# Finding the biaxial strain in the (0001) plane that gives Cs2O (R-3m) a chosen volume per atom

Our goal: tune the biaxial strain in the (0001) plane until the volume per atom of Cs2O (R-3m) comes to 33.471 Å³, to within 0.040 Å³. Each run is a PBEsol calculation done in VASP. The settings we can run are -2.25, -1.5, -0.75 and 0 %, and those are the only ones available to us.

The first run is at −2.25 %, and it gives 33.080 Å³.

The value so far is too low. We know that stretching a crystal usually gives it more volume, so the next setting should be on the side this points to. That is −0.75 %, and it gives 33.487 Å³. That is within the tolerance, and the search stops after two runs.